**Matching a set elastic constant C44 across crystals that contain copper**

The search covers 9 crystals that contain copper. Its aim is an elastic constant C44 of 81.73 GPa, within 3.00 GPa. Each step is one calculation with PBEsol in VASP. The following table shows the volume per atom for each candidate. The values come from earlier calculations.

```
candidate     structure  volume per atom (Å³)
Li2CuBr3          P-3m1                  19.3
ZrZnCu2         Heusler                  14.4
Cu2BrCl            P3m1                  20.2
NbCu3Te3Se          R3m                  24.4
AlCu2Ag           F-43m                  13.5
Cu2Pt       cubic Laves                  12.4
Ga3CuP2Se2        P-4m2                  20.8
Mg2CdCu         Heusler                  17.6
TiAlCuW           F-43m                  14.4
```

Among crystals that contain copper, a larger volume per atom mostly goes with a lower elastic constant C44. This rule comes from earlier results. It is used to pick the next candidate.

1. The calculation for ZrZnCu2 comes first. Its elastic constant C44 is 64.54 GPa.
2. A result that is too low calls for a smaller volume per atom. The candidate Cu2Pt has 12.4 Å³. It yields 83.84 GPa.

This crystal meets the target of 81.73 GPa. The search ends here.